Target maximum zone-centre phonon frequency without LO shift in crystals with the antifluorite structure

Candidates: 11 crystals with the antifluorite structure. Target maximum zone-centre phonon frequency without LO shift 207 cm⁻¹ ± 9 cm⁻¹. One calculation per candidate, PBE, CP2K 2026.2.

From earlier calculations, mean nearest-neighbour distance is already available for each candidate:

| candidate | mean nearest-neighbour distance (Å) |
|---|---|
| Ni2Si | 2.30 |
| Al2Cu | 2.51 |
| Ga2Pt | 2.61 |
| Co2P | 2.23 |
| Ta2Ni | 2.57 |
| Ir2P | 2.42 |
| Al2Sn | 2.91 |
| Co2Si | 2.28 |
| Pd2Si | 2.49 |
| Al2Pt | 2.57 |
| Pt2Si | 2.49 |

The choice of candidates relies on earlier results for crystals with the antifluorite structure, in which a larger mean nearest-neighbour distance has mostly come with a lower maximum zone-centre phonon frequency without LO shift.

1. Al2Sn first. Result 175 cm⁻¹.
2. To bring the result up, Ga2Pt is calculated next, with a smaller mean nearest-neighbour distance of 2.61 Å. It gives 158 cm⁻¹.
3. Away from the target with Ga2Pt, contrary to what mean nearest-neighbour distance suggested. Continuing the search. To bring the result up, Al2Cu is calculated next, with a smaller mean nearest-neighbour distance of 2.51 Å. It gives 274 cm⁻¹.
4. Too high, so the search moves to a larger mean nearest-neighbour distance. Ta2Ni, with 2.57 Å, gives 204 cm⁻¹.

Accepted as the crystal looked for. Total: four runs.